# Search over biaxial strain in the (10-10) plane for a target strain normal to the plane in BaAu2 (P6/mmm)

For BaAu2 (P6/mmm), runs with PBEsol in VASP search for the biaxial strain in the (10-10) plane that brings the strain normal to the plane to -1.05 %, within 0.10 %. Sampling is restricted to -1, -0.5, +0.5 and +1 %, with nothing in between.

At -1 %, the first run gives 1.07 %. The value so far is too high. Since a crystal that is stretched in a plane usually gets thinner across it, the next run moves to +0.5 %, which gives -0.54 %. By a linear estimate, the target lies at about +0.98 %. Running at the nearest setting, +1 %, yields -1.06 %. The target of -1.05 % is met within the tolerance, and the search is complete after three runs.

Each run named in the text is listed here, earliest first.

```
strain (%)  normal strain (%)
-1                       1.07
0.5                     -0.54
1                       -1.06
```